The formation energy of W2MoSi6 (C222) depends on the share of Si replaced by Ge. The setting at which it reaches −0.37 eV/atom, within 0.02 eV/atom, is located here by calculations with PBEsol in VASP. The available settings are restricted to 0, 16.7, 50, 83.3 and 100 %, and no intermediate values can be computed.

At 100 %, the starting point, the result is −0.03 eV/atom.

A value that is too high at the extreme setting used first confines the search to one side. Accordingly, the next run is made at 50 % and gives −0.20 eV/atom.

On a linear estimate from the preceding two runs, the target should be met near 0 %. The next run is at 0 %, the nearest setting available, and gives −0.45 eV/atom.

According to a straight line through the last two points, the target lies at about 16 %. Of the available settings, 16.7 % is nearest. It yields −0.36 eV/atom.

The deviation from the target is within the tolerance, and the search ends here.